One at a time, 12 crystals that contain oxygen are calculated with MACE-MPA-0+D3(BJ) in MACE 0.3.16 until one shows a Debye temperature of 494 K, within 20 K.

The table below summarises the volume per atom of the candidates, known from earlier calculations.

```
candidate   structure  volume per atom (Å³)
Sc2AlGaO6          R3                  10.4
YGaO3            P3m1                  12.6
Zn3CdO4          Amm2                  13.8
MgSiP2O8         Amm2                  10.2
InAgPt3O8         R3m                  12.9
Mg4TiSnO8        P2/m                  10.8
ScInO3            R3c                  12.4
ScInCu2O4       P-31m                  13.5
LuGaO3            R32                  11.6
Ba2SrTi3O9       P3m1                  12.7
MgSiO3            R32                   8.7
GaInO3            R3c                  11.2
```

Since earlier results for crystals that contain oxygen show a larger volume per atom mostly going with a lower Debye temperature, the candidates are chosen accordingly. The first candidate is Sc2AlGaO6, and its Debye temperature comes out as 682 K. Next, because the value is too high, comes LuGaO3, whose volume per atom of 11.6 Å³ is larger. Its result is 437 K. A straight line through the last two results puts the target at a volume per atom of about 11.3 Å³. Of those left, GaInO3 comes nearest (11.2 Å³), and it gives 490 K. Since this is within the tolerance of the target value, this crystal is the one that was looked for, found after three runs.